### ScInN2 (R-3m) with the strain along [0001] under uniaxial stress varied to match a required band gap

Task: find the strain along [0001] under uniaxial stress that gave ScInN2 (R-3m) a band gap of 1.169 eV, to within 0.020 eV. The calculations were done with PBE in VASP 6.6.1. Calculations were limited to the settings -3, -1.5, 0, +1.5 and +3 %.

The first run, at -1.5 %, gave 1.117 eV. As the first value was too low and its trend unknown, a second run was made at 0 %, which gave 1.027 eV. From the last two runs, a linear estimate put the target at about -2.4 %. The nearest setting we could use was -3 %. It gave 1.159 eV. With the result inside the tolerance around the target of 1.169 eV, the search finished after three runs.

The runs, in the order in which they were made, were as follows.

```
strain (%)  band gap (eV)
-1.5                1.117
0                   1.027
-3                  1.159
```